The aim here is to find the share of Sn replaced by Si that gives Li2SnF6 (P321) a lattice parameter a of 8.2780 Å, within 0.0300 Å. All runs use SevenNet-l3i5+D3(BJ), in SevenNet 0.13.0. The available runs are limited to 0, 33.3, 66.7 and 100 %.

The search starts at 0 %. This gives 8.8044 Å. Too high a result at the end of the range leaves only one direction open. The first run gave such a result. The next run therefore uses 66.7 %. It yields 8.4399 Å. A straight line through the last two runs reaches the target at about 96 %. The nearest setting available is 100 %. It gives 8.2580 Å. With this, the target is reached. Three runs were needed in total.